**Finding the right biaxial strain in the (001) plane for a chosen mean nearest-neighbour distance in TaNbO5 (Pm)**

At which biaxial strain in the (001) plane does the mean nearest-neighbour distance of TaNbO5 (Pm) reach 1.9646 Å, within 0.0020 Å? Calculations with PET-OMat-S in UPET 0.3.1 can answer this. Runs were possible at a fixed set of settings only. These were 0, +1, +2 and +3 %.

A first calculation at 0 % gives 1.9458 Å. It is known that stretching a crystal usually moves its atoms apart. With the value too low, the search turns to +1 %. The result there is 1.9604 Å. We keep going the same way, to +2 %. That gives 1.9693 Å. So the search stops here. The results for +1 % and +2 %, which are neighbours, enclose 1.9646 Å. Still, neither is within the tolerance. The closer result belongs to +1 %: 1.9604 Å. A straight line between the two would meet the target at about +1.5 %.